Computational screening of crystals that contain tellurium by volume per atom

We seek, among 14 crystals that contain tellurium, a crystal whose volume per atom equals 17.1 Å³ to within 1.0 Å³. Each candidate is computed in turn with PET-MAD-S 1.6 in UPET. Known values of mean atomic mass for all candidates are given in the following table.

| candidate | mean atomic mass (u) |
|---|---|
| NaLiGa2Te4 (P-42c) | 84.97 |
| Cu2AuAsTe4 (P-42m) | 113.67 |
| Cd4Hg2Te4SeS (C2) | 122.69 |
| Zn4Cd2SnPbTe8 (Pm) | 114.57 |
| BaTe (rock salt) | 132.47 |
| Na6TeC (P-6m2) | 34.69 |
| Zn2Ga3InTe8 (C2) | 105.40 |
| MoTeO6 (P4/mmm) | 39.94 |
| Li5GaTeN2 (P4/mmm) | 28.89 |
| ZnCdTeSe (R3m) | 96.09 |
| MgZnHgTe3 (Imm2) | 112.18 |
| Cu2HgSiTe4 (I-42m) | 108.27 |
| CsBiTeSe (Pmm2) | 137.12 |
| MgTe (wurtzite) | 75.95 |

For crystals that contain tellurium, earlier results show that a higher mean atomic mass mostly goes with a larger volume per atom. This trend guides the choice of the next candidate. The first candidate, CsBiTeSe, gives a volume per atom of 50.6 Å³. Since the value is too high, Li5GaTeN2 is tried next, having a lower mean atomic mass of 28.89 u. It yields 16.0 Å³. Next comes Na6TeC, whose mean atomic mass of 34.69 u is closest to the linear estimate of 32.33 u. Its result is 25.0 Å³. Combining the completed calculations with the search criterion places the mean atomic mass of the sought crystal between 28.89 u and 34.69 u. None of the untested candidates lies within this window. Among the crystals computed so far, Li5GaTeN2 came closest, with 16.0 Å³.